The target was a maximum atomic spin moment of 1.00 μB, within 0.01 μB, for KNaCo4Se4 (C2/m), to be reached by choosing the biaxial strain in the (001) plane. The calculations were done with PBE in Quantum ESPRESSO. Runs were possible only at -1.5, -0.75, 0, +0.75 and +1.5 %.

A first run was made at 0 %, giving 1.05 μB. The value exceeded the target, and one run alone gave no direction. A run at +1.5 % followed and gave 1.10 μB. The straight line through the two latest points met the target at about -1.50 %. At -1.5 %, the nearest available setting, the result was 1.00 μB. This met the target within the tolerance. In all, three runs were made.